# Selecting among crystals of space group R3m by density

Which of 8 crystals of space group R3m has a density of 7.1 g/cm³, within 0.2 g/cm³? The density is calculated with PBE+D3(BJ) in VASP 6.6.1, one candidate at a time. The mean atomic mass is already known for each candidate:

| candidate | mean atomic mass (u) |
|---|---|
| HgPCl | 89 |
| LiInNF | 39 |
| NaAsNF | 33 |
| NaHS | 19 |
| Bi2Sb2Te3Se3 | 128 |
| Mg2AsCl | 40 |
| VTeSe | 86 |
| Al2PN | 25 |

Among crystals of space group R3m, a higher mean atomic mass has mostly gone with a higher density in earlier results. The search uses this to pick the next candidate.

First, VTeSe is calculated: 6.6 g/cm³.

This is too low, so a crystal with a higher mean atomic mass is next: HgPCl, at 89 u. It gives 5.4 g/cm³.

With HgPCl, the result moves the wrong way despite the rule of thumb, so the mean atomic mass does not explain everything. The search proceeds. With the value too low, the next candidate is Bi2Sb2Te3Se3, with a higher mean atomic mass (128 u). It yields 7.1 g/cm³.

The crystal matches the target of 7.1 g/cm³. The search ends after three runs.